At what biaxial strain in the (001) plane does the mean nearest-neighbour distance of MgZnO2 (Cm) come to 1.952 Å, within 0.001 Å? To find out, we ran rigid-ion Morse calculations in LAMMPS at several settings. Because runs can only be done at -3, -1.5, 0, +1.5 and +3 %, the question has to be settled at one of these settings.

Starting from 0 %, the result is 1.966 Å.

Our current value is too high. Physics points the way here: stretching a crystal usually moves its atoms apart. Following that, we moved to −3 % and obtained 1.952 Å.

That is close enough to the target of 1.952 Å, and no further runs are needed.